### Finding the biaxial strain in the (10-10) plane that gives Co4NiSi10 (R-3m) a target density

I want the biaxial strain in the (10-10) plane at which the density of Co4NiSi10 (R-3m) reaches 5.055 g/cm³, within 0.007 g/cm³. I calculate it with LDA in the unnamed code. I have no settings other than 0, +0.8, +1.6 and +2.4 % to work with.

At 0 % the result is 5.186 g/cm³.

So far the result is too high. I know that stretching a crystal usually lowers its density. That points to +1.6 %, and there I got 5.096 g/cm³.

The last two points, joined by a straight line, put the target near +2.33 %. Closest available: +2.4 %. It gives 5.050 g/cm³.

That meets the target of 5.055 g/cm³, and I end the search.

I collect all runs in the table below, earliest first.

| strain (%) | density (g/cm³) |
|---|---|
| 0 | 5.186 |
| 1.6 | 5.096 |
| 2.4 | 5.050 |